Setting the mean nearest-neighbour distance of TiO2 (P6_222) by adjusting the share of Ti replaced by Sn

At which share of Ti replaced by Sn does TiO2 (P6_222) attain a mean nearest-neighbour distance of 1.822 Å within 0.004 Å? I address this question with PBE in CP2K 2026.2. I could only run calculations at 0, 33.3, 66.7 and 100 %, so the answer is restricted to these settings.

I begin at 66.7 %, where I find 1.876 Å. The value so far exceeds the target. To find the right direction, I make a second run at 0 % and find 1.822 Å. This is close enough to 1.822 Å to meet the tolerance, and I stopped there.